### Finding the biaxial strain in the (110) plane that gives SnO2 (rutile) a chosen density

At what biaxial strain in the (110) plane does the density of SnO2 (rutile) come to 6.74 g/cm³, give or take 0.03 g/cm³? This search answers the question with LAK calculations run in VASP 6.6.1. Runs are available at -2.4, -1.2, 0, +1.2 and +2.4 % and at no other settings.

Starting at 0 %, we get a result of 6.82 g/cm³. The value obtained so far is too high. Since stretching a crystal usually lowers its density, the next run uses +1.2 %, which gives 6.69 g/cm³. We therefore have to stop without a setting that meets the target. The results for 0 % and +1.2 % bracket the target of 6.74 g/cm³, but both miss the tolerance. +1.2 % comes closest, giving 6.69 g/cm³. A straight line between the two results crosses the target at about +0.7 %.